We ask at which share of Mg replaced by Cd the density of Mg2Ge (antifluorite) reaches 5.4 g/cm³, within 0.2 g/cm³, and answer with PBEsol calculations in GPAW 26.7.0. Runs are available at 0, 25, 50, 75 and 100 % and at no other setting.

A first calculation at 75 % gives 6.3 g/cm³.

Since the value exceeds the target and one run gives no direction, we add a run at 50 %. It returns 5.3 g/cm³.

The result lies within the tolerance, which ends the search after two runs.

Interpolation between the calculated points gives about 52.5 % for exactly 5.4 g/cm³.